Which biaxial strain in the (0001) plane brings the density of TiRuO3 (R3c) to 6.26 g/cm³ within 0.01 g/cm³? MACE-MPA-0 runs in MACE 0.3.16 decide it. Choice of setting is restricted to -3, -2, -1 and 0 %.

Run 1, at −2 %, gives 6.37 g/cm³.
Stretching a crystal usually lowers its density. With the value too high, this points to 0 %, which gives 6.26 g/cm³.
That meets the target of 6.26 g/cm³ within tolerance after two runs. Search complete.